# The biaxial strain in the (0001) plane at which InAlN2 (P3m1) reaches the wanted volume per atom

We looked for the biaxial strain in the (0001) plane that brings the volume per atom of InAlN2 (P3m1) to 12.833 Å³, with a tolerance of 0.020 Å³, using PBE+D3 in Quantum ESPRESSO 7.5. Our choice was restricted to the settings we could actually run, which were -1, -0.5, 0, +0.5 and +1 %.

We started at 0 % and got 13.011 Å³. Our current value is too high. From physics we expect that stretching a crystal usually gives it more volume. Following that, we chose -1 %, and it gave 12.822 Å³. The result at -1 %, 12.822 Å³, is within the tolerance, so -1 % is our answer. The search took two runs. Between the runs we made, exactly 12.833 Å³ should be reached near -0.942 %.